The target is an effective hole mass of 0.668 mₑ, with a tolerance of 0.070 mₑ, among 13 crystals that contain scandium. Each candidate is calculated separately with PBE in the unnamed code.

The band gap of each candidate is already known from earlier calculations:

<table>
<tr><th>candidate</th><th>structure</th><th>band gap (eV)</th></tr>
<tr><td>ScAlO3</td><td>R3c</td><td>4.721</td></tr>
<tr><td>Sc2TaNbO8</td><td>Cmmm</td><td>2.257</td></tr>
<tr><td>Y2Sc3GaN6</td><td>C2/m</td><td>0.483</td></tr>
<tr><td>Sc3Ga5N8</td><td>P3m1</td><td>1.927</td></tr>
<tr><td>Sc3AlGaN5</td><td>Cmcm</td><td>0.414</td></tr>
<tr><td>Y2ScAlN4</td><td>R-3m</td><td>0.319</td></tr>
<tr><td>Sc3Ga2N5</td><td>C2/m</td><td>1.173</td></tr>
<tr><td>ScGaN2</td><td>P3m1</td><td>2.074</td></tr>
<tr><td>Sc5InN6</td><td>P2/m</td><td>0.556</td></tr>
<tr><td>ScAl3Ga2N6</td><td>Cm</td><td>2.881</td></tr>
<tr><td>ScInGe2O7</td><td>C2</td><td>2.764</td></tr>
<tr><td>Sc4AlGaN6</td><td>C2/m</td><td>0.644</td></tr>
<tr><td>ScAuO2</td><td>R-3m</td><td>1.834</td></tr>
</table>

In earlier results for crystals that contain scandium, the band gap and the effective hole mass mostly rise together. A larger band gap therefore points to a larger effective hole mass, and that guides the choice.

1. Starting with ScAl3Ga2N6, the calculated effective hole mass is 1.578 mₑ.
2. That is too high, so the next pick has a smaller band gap: Sc3Ga2N5, with 1.173 eV. It gives 0.461 mₑ.
3. From the last two results, the linear estimate is a band gap of about 1.490 eV. Among those left, ScAuO2 is nearest with 1.834 eV. It gives 0.402 mₑ.
4. This run on ScAuO2 did not follow the expected trend, so the band gap is not the only thing that counts. The search continues. Since the value falls short, a candidate with a larger band gap comes next. That is Sc2TaNbO8 (2.257 eV), which gives 2.167 mₑ.
5. A linear estimate from the last two points places the target near a band gap of 1.898 eV. The nearest candidate left is Sc3Ga5N8 (1.927 eV), which gives 0.647 mₑ.

The search ends with Sc3Ga5N8, whose value of 0.647 mₑ is within tolerance. It took five runs.